Number of layers required for a given minimum direct gap in MoSe2 (R3m)

Calculations (r2SCAN, VASP 6.6.1) are used to find at which number of layers the minimum direct gap of MoSe2 (R3m) equals 1.59 eV, to within 0.01 eV. Prior to these calculations, all structures had been relaxed with PBE+D3(BJ). Runs are possible only at the following settings: 1, 2, 3 and 4 layers.

Run 1, at 3 layers: 1.51 eV. Too low, but one run does not show which way to go. At 4 layers, 1.43 eV is obtained. Moving the other way, to 2 layers, a value of 1.58 eV is obtained. The result lies within the tolerance of the target, so the search was ended after three runs.